Calculations with PET-MAD-S 1.6 in UPET are used to find out which strain along [0001] under uniaxial stress brings the density of ZnS (P6_3mc) to 4.100 g/cm³, to within 0.005 g/cm³. It should be kept in mind that runs are possible only at 0, +1.5, +3 and +4.5 %.

A first run is made at 0 %, and it gives 4.130 g/cm³. At this stage the value is too high. Since stretching a crystal usually lowers its density, the search moved to +3 %, and the calculation there gave 4.066 g/cm³. A straight line through the last two runs reaches the target at about +1.4 %. The nearest setting available is +1.5 %, which gives 4.099 g/cm³. This meets the target of 4.100 g/cm³ within the tolerance, and the search ends.